This study searches 10 crystals that contain gallium for a minimum direct gap of 0.534 eV within 0.100 eV. Each candidate is evaluated in turn with PBEsol as implemented in Quantum ESPRESSO 7.5. All structures had been optimised with PBE before the present calculations. The table below lists the previously known mean atomic mass of each candidate.

\begin{tabular}{lrr}
\hline
candidate & structure & mean atomic mass (u) \\
\hline
ScAlGa2O6 & R3 & 30.7 \\
YScGaN3 & P3m1 & 40.9 \\
BaGaAgF6 & P312 & 47.7 \\
Ga2CdO4 & spinel & 45.1 \\
BaNaGaF6 & P312 & 38.2 \\
ScGaO3 & C2/m & 32.5 \\
ScGa2N3 & P3m1 & 37.7 \\
YGa2N3 & Immm & 45.1 \\
Ga3SbP2 & Imm2 & 65.5 \\
GaIn2P3 & P3m1 & 65.4 \\
\hline
\end{tabular}

Among crystals that contain gallium, previous calculations show that a higher mean atomic mass generally accompanies a smaller minimum direct gap. The selection is informed by this correlation. For the first candidate, ScAlGa2O6, the calculated minimum direct gap is 3.854 eV. As this exceeds the target, a crystal with a higher mean atomic mass is chosen next: BaGaAgF6, with 47.7 u, which gives 2.639 eV. With the value too high, a higher mean atomic mass is sought, and GaIn2P3 (65.4 u) is selected. It returns 0.355 eV. The search concludes without identifying a suitable crystal. The data gathered so far, together with the search criterion, place the required mean atomic mass in the range 47.7 u to 65.4 u, yet no candidate still awaiting calculation lies in this range. The nearest value, 0.355 eV, belongs to GaIn2P3.